# Finding the biaxial strain in the (10-10) plane that gives SrAlGeH (P3m1) the wanted density

The goal is a density of 3.89 g/cm³ for SrAlGeH (P3m1), within 0.01 g/cm³. We vary the biaxial strain in the (10-10) plane and calculate each setting with r2SCAN in GPAW 26.7.0. We can run the calculations only at -1, 0, +1 and +2 %.

Starting at 0 %, we obtain 4.01 g/cm³.

The current value is too high. Physics tells us that stretching a crystal usually lowers its density. On that basis we pick +2 % next and get 3.89 g/cm³.

With this result inside the tolerance, the search is complete.